### Finding the strain along [111] under uniaxial stress at which MnAl (CsCl type) reaches a target volume per atom

The question addressed is which strain along [111] under uniaxial stress gives MnAl (CsCl type) a volume per atom of 12.48 Å³ to within 0.01 Å³. The answer comes from a series of PBEsol calculations in VASP 6.6.1. Calculations are limited to a fixed set of settings, namely -1.5, -0.75, 0, +0.75 and +1.5 %.

At +0.75 %, the starting point, the result is 12.43 Å³. The latest result is too low. The next setting is taken from the side indicated by the fact that stretching a crystal usually gives it more volume, so the search proceeds to +1.5 %, where the value is 12.48 Å³. The result is within the tolerance, so the workflow accepts it and stops the search.